Pressure as a control on the electronic permittivity of GeN2 (Pa-3)

We ask at which pressure the electronic permittivity of GeN2 (Pa-3) reaches 6.417, within 0.020, and answer this with r2SCAN calculations in the unnamed code. No settings other than 0, 5, 10, 15 and 20 GPa were considered in the runs.

At 5 GPa, the initial run returns 6.547. As the result is too high and the direction of change is not yet known, a second calculation at 10 GPa follows, giving 6.420. That result is close enough to the target, so no further runs are needed. In total the search took two runs.